Finding the strain along [010] under uniaxial stress that gives Nb3VCN3 (Pmm2) the density we want

Here is how I looked for the strain along [010] under uniaxial stress that brings the density of Nb3VCN3 (Pmm2) to 7.51 g/cm³, within 0.01 g/cm³. All runs used PBE in VASP. Keep in mind that the calculations can only be done at -2, -1, 0, +1 and +2 %.

The first run, at 0 %, gave 7.60 g/cm³. With the current value too high, and given that stretching a crystal usually lowers its density, the sensible next step was +2 %. It produced 7.51 g/cm³. This lands close enough to the target of 7.51 g/cm³, and the search ended after two runs.